The goal is a defect formation energy of 1.424 eV, within 0.300 eV, among 13 silicon vacancies in crystals that contain carbon. The candidates are calculated one by one with r2SCAN in the unnamed code. Below is the outward shift of the neighbours of every candidate as obtained in earlier calculations.

```
candidate   crystal structure                                       defect  mean outward shift of neighbours (Å)
Si2GeSnC2                P3m1  Si vacancy (next to 4 Ge), cell of 35 atoms                                 -0.37
TiMoSi2C4                P3m1   Si vacancy (site 2 of 2), cell of 31 atoms                                  0.26
SiC4                     R-3m                 Si vacancy, cell of 69 atoms                                 -0.08
Si4C                     C2/m   Si vacancy (site 2 of 4), cell of 29 atoms                                 -0.34
Si5C3                    P3m1   Si vacancy (site 3 of 5), cell of 31 atoms                                  0.04
Si3GeSnC3                P3m1   Si vacancy (site 1 of 3), cell of 31 atoms                                  0.25
Si4GeC2                   R3m   Si vacancy (site 7 of 8), cell of 41 atoms                                  0.47
Si9C                      R3m   Si vacancy (site 3 of 9), cell of 39 atoms                                 -0.02
Si4Ge3C                    Cm   Si vacancy (site 1 of 4), cell of 31 atoms                                 -0.25
ZrSiC2                    R3m                 Si vacancy, cell of 63 atoms                                  0.47
Si6GeC5                    Cm   Si vacancy (site 4 of 6), cell of 35 atoms                                  0.22
Ti3MoSi2C6                 C2                 Si vacancy, cell of 35 atoms                                  0.34
TaSi2C3                  P3m1   Si vacancy (site 2 of 4), cell of 47 atoms                                  0.31
```

Among silicon vacancies in crystals that contain carbon, a larger outward shift of the neighbours has mostly gone together with a higher defect formation energy in earlier results. We use this to choose the next candidate.

For the Si vacancy in TiMoSi2C4, the first candidate, the calculation yields 4.010 eV. Because the result is too high, we choose the Si vacancy in Si9C next, whose outward shift of the neighbours of -0.02 Å is smaller. Its value is 3.404 eV. The target lies below this value. The next crystal should have a smaller outward shift of the neighbours, and the Si vacancy in Si4C, at -0.34 Å, is chosen. Its result is 1.224 eV. This crystal therefore fulfils the search, which ends after three runs.